**Finding a crystal with a given linear thermal expansion coefficient at 300 K among crystals of space group P4/mmm**

Which of 10 crystals of space group P4/mmm has a linear thermal expansion coefficient at 300 K of 7.2 ×10⁻⁶/K, within 1.0 ×10⁻⁶/K? We calculated the linear thermal expansion coefficient at 300 K with PBEsol in Quantum ESPRESSO 7.5, one candidate at a time. The candidates and their shear modulus, taken from earlier calculations, are given below.

```json
[
  {"candidate": "CsRbCl2", "shear modulus (GPa)": 7.3},
  {"candidate": "TiRu2Si", "shear modulus (GPa)": 138.2},
  {"candidate": "Al2NiOs", "shear modulus (GPa)": 120.7},
  {"candidate": "CsRbI2", "shear modulus (GPa)": 4.8},
  {"candidate": "Mg4SiPb", "shear modulus (GPa)": 31.1},
  {"candidate": "CsRbF2", "shear modulus (GPa)": 12.1},
  {"candidate": "NiCu2Hg", "shear modulus (GPa)": 59.2},
  {"candidate": "CsRbBr2", "shear modulus (GPa)": 6.2},
  {"candidate": "Y2PS", "shear modulus (GPa)": 65.8},
  {"candidate": "Rb2IBr", "shear modulus (GPa)": 6.0}
]
```

For crystals of space group P4/mmm, earlier results show that the linear thermal expansion coefficient at 300 K is mostly smaller where the shear modulus is higher. The search made use of this.

We began with CsRbCl2, which gives 38.6 ×10⁻⁶/K.

The result exceeds the target. Al2NiOs, with its higher shear modulus of 120.7 GPa, gives 8.4 ×10⁻⁶/K.

A linear estimate places the target near a shear modulus of 125.2 GPa. The closest remaining candidate is TiRu2Si, with 138.2 GPa, which gives 7.0 ×10⁻⁶/K.

The result is within the tolerance, so the search ends with this crystal after three runs.